Tuning the shear modulus of Co2PdPtSi4 (Pm) through the share of Si replaced by Ge

Using MACE 0.3.16 with MACE-MPA-0, we search for the share of Si replaced by Ge at which the shear modulus of Co2PdPtSi4 (Pm) comes to 63.8 GPa within 1.0 GPa. Runs can be carried out at 25, 50, 75 and 100 % but not in between or beyond these settings.

At 100 %, the starting point, the result is 56.5 GPa. With the first run already at an end of the range and its value too low, there was just one direction left to go. Moving that way to 75 % gave 60.9 GPa.

A straight line through the last two runs reaches the target at about 59 %. The nearest available setting is 50 %, which gives 67.2 GPa. No available setting works here. The neighbouring settings 50 % and 75 % bracket the target of 63.8 GPa, yet both miss it by more than the tolerance. The closest result comes from 75 %, at 60.9 GPa. Drawing a straight line between the two results puts the target at roughly 63 %.